I tried to determine the pressure at which BaSr2Hf4PbO12 (I4/mmm) reaches a density of 8.64 g/cm³, allowing a deviation of 0.03 g/cm³. All runs were done with PBE in Quantum ESPRESSO. Only 0, 5, 10 and 15 GPa could be used as settings in my runs.

For a starting point I chose 0 GPa. This gave 8.17 g/cm³. Because pressure raises the density, and my value was too low, I tried 10 GPa next and obtained 8.64 g/cm³. Because this result is within the tolerance of the target, I did not need any further runs.